Finding a crystal with the wanted mean nearest-neighbour distance among crystals that contain selenium

The aim is to find, among 16 crystals that contain selenium, one whose mean nearest-neighbour distance is 2.77 Å to within 0.02 Å. Each candidate is calculated in turn with LDA, using CP2K 2026.2.

We already have the mean atomic mass for all candidates, as listed below.

```
candidate,mean atomic mass (u)
Zn2CdSe3 (Imm2),80
Zn3CdTe2Se2 (P3m1),90
MgHgSe2 (P-4m2),96
GeBiSbSe4 (R3m),103
Zn6SeS5 (P-4m2),53
Ga3InTe2Se2 (P3m1),92
YBiTeSe (R3m),126
Cd2SeS (Amm2),84
Zn4SeS3 (P-43m),55
Ge2SnSe3 (Cm),83
Bi2Se3 (Pnma),131
MgCd2Se2S (Imm2),73
Zn2SeS (R3m),60
Mg3Cd3Te5Se (Cm),94
SnSeS (Pm),77
Mg3CdSe4 (P-43m),63
```

Among crystals that contain selenium, a higher mean atomic mass has mostly gone with a larger mean nearest-neighbour distance in earlier results. We use that to guide the choice.

The first candidate is Zn3CdTe2Se2, and its mean nearest-neighbour distance comes out as 2.52 Å.

Too low a value calls for a higher mean atomic mass. The candidate YBiTeSe, with 126 u, is calculated next and gives 2.95 Å.

A straight line through the last two results puts the target at a mean atomic mass of about 111 u. Of the candidates left, GeBiSbSe4 comes nearest (103 u), and it gives 2.76 Å.

That matches the target of 2.77 Å, and the search ends after three runs.